## Screening crystals that contain ruthenium by maximum zone-centre phonon frequency without LO shift

We look for a crystal among 12 crystals that contain ruthenium with a maximum zone-centre phonon frequency without LO shift of 365.2 cm⁻¹. A result within 20.0 cm⁻¹ counts. Each candidate is calculated on its own with PET-OMAD-S in UPET. We already know the mean atomic mass for all candidates. The table shows these values.

\begin{tabular}{lr}
\hline
candidate & mean atomic mass (u) \\
\hline
Ru2Mo2CN3 (P3m1) & 56.01 \\
LiIn2Ru (Heusler) & 84.41 \\
RuB2 (Fddd) & 40.90 \\
TiRu6W (P4/mmm) & 104.77 \\
ZrRuSb (half-Heusler) & 104.68 \\
GaRu (CsCl type) & 85.40 \\
AlCuRu (half-Heusler) & 63.87 \\
CuAgRu (I4mm) & 90.83 \\
RuAs4 (P-1) & 80.15 \\
LuRu2Sn (Heusler) & 123.95 \\
Al2Ru (P-3m1) & 51.68 \\
AlCuRu (I4mm) & 63.87 \\
\hline
\end{tabular}

For crystals that contain ruthenium, earlier results show that the mean atomic mass and the maximum zone-centre phonon frequency without LO shift mostly move in opposite ways. So a higher mean atomic mass points to a lower maximum zone-centre phonon frequency without LO shift. I chose candidates with this in mind.

The search begins with RuB2. Its maximum zone-centre phonon frequency without LO shift is 699.0 cm⁻¹. Since the result is too high, we look for a higher mean atomic mass. CuAgRu has 90.83 u. Its result is 224.8 cm⁻¹. We draw a straight line through the last two results. It meets the target at a mean atomic mass of about 76.05 u. The nearest remaining crystal is RuAs4 (80.15 u). Its result is 293.7 cm⁻¹. The value is too low, so the next crystal needs a lower mean atomic mass. We try AlCuRu (half-Heusler) (63.87 u) and get 291.6 cm⁻¹. For AlCuRu (half-Heusler), the result went the wrong way. The rule of thumb does not hold here. The mean atomic mass alone does not decide the result. The search goes on. Since the result is too low, we look for a lower mean atomic mass. Al2Ru has 51.68 u. Its result is 358.9 cm⁻¹. This is within the tolerance of the target. So this is the crystal we were looking for.